This section identifies which of 14 crystals of four elements reaches a band gap of 1.85 eV to within 0.09 eV. Each candidate is calculated in turn with PBE0@PBE in GPAW 26.7.0. The calculations start from structures previously relaxed with PBE+D3(BJ).

The mean atomic mass, known beforehand for all candidates, is given in the table below.

| candidate | structure | mean atomic mass (u) |
|---|---|---|
| AlB7P2N6 | Cm | 15.54 |
| ZrHf2Se4S2 | Cm | 92.02 |
| PtSnSe2S2 | P2/m | 89.31 |
| BiSbBr2O2 | Imma | 87.09 |
| K4SrSe2F2 | P4/mmm | 48.88 |
| SrZrBr2O2 | P4mm | 61.77 |
| BiSbTeSe2 | R3m | 123.26 |
| WMoSeS3 | Cm | 75.82 |
| AgAuICl | Pmm2 | 116.80 |
| In2Sb2Te3S3 | Cm | 95.21 |
| Sb4Te4SeS | Cm | 110.85 |
| Sb2TeSI2 | Pmn2_1 | 109.50 |
| InAgP2O6 | C2 | 38.06 |
| GaIn3Se3S | Pm | 85.39 |

Earlier results for crystals of four elements show that those with a higher mean atomic mass mostly have a smaller band gap. This guides the choice of candidates.

SrZrBr2O2 is calculated first and gives a band gap of 4.72 eV. To lower the result, we select BiSbTeSe2, with a higher mean atomic mass of 123.26 u. Its value is 1.16 eV. A straight line through the last two results puts the target at a mean atomic mass of about 111.34 u. Of the remaining candidates, Sb4Te4SeS comes nearest (110.85 u), and it gives 0.90 eV. The value for Sb4Te4SeS lies further from the target than expected from the mean atomic mass. This shows that the mean atomic mass is not all that counts. The search proceeds. Being below the target, the result calls for a lower mean atomic mass. The next candidate, GaIn3Se3S at 85.39 u, gives 1.80 eV. This crystal meets the target, and no further candidates are examined.